Target: a density of 9.588 g/cm³ for NiPtSi2 (P2_1), with a tolerance of 0.007 g/cm³. We vary the biaxial strain in the (001) plane and calculate each case with PBEsol in VASP 6.6.1. Only 0, +1, +2 and +3 % are possible settings for a run here.

At +1 % the result is 9.527 g/cm³. The value so far is too low. Since stretching a crystal usually lowers its density, the next setting to try is 0 %, and it gives 9.592 g/cm³. That is inside the tolerance. No further runs are needed. For exactly 9.588 g/cm³, interpolation gives a setting of about +0.06 %.